Finding the biaxial strain in the (001) plane that gives GeSn3Se4 (Pm) the density we want

Our task is to find the biaxial strain in the (001) plane at which GeSn3Se4 (Pm) has a density of 5.83 g/cm³, within 0.01 g/cm³. We shall do this by running r2SCAN+rVV10 calculations in VASP. You cannot pick any setting you like, though. A run can be carried out at -1, -0.5, 0, +0.5 and +1 % only.

A first run at -0.5 % returns 5.92 g/cm³. With the value currently too high, we can use the fact that stretching a crystal usually lowers its density. This points us to +0.5 %, which gives 5.83 g/cm³. That is close enough to the target of 5.83 g/cm³, and we can stop.